Which strain along [001] under uniaxial stress gives Si4Ge3C (Pm) the right mean nearest-neighbour distance

So, for Si4Ge3C (Pm): which strain along [001] under uniaxial stress brings its mean nearest-neighbour distance to 2.223 Å, to within 0.001 Å? We'll work it out with PBE, using GPAW 26.7.0. The runs are limited to 0, +1.2, +2.4 and +3.6 %, with nothing in between.

Starting at +2.4 %, we get 2.219 Å.

So far the result is too low. The physics helps here: stretching a crystal usually moves its atoms apart. Following that, we pick +3.6 %, which comes out at 2.224 Å.

This result meets the target within the tolerance, and with two runs made, we're finished.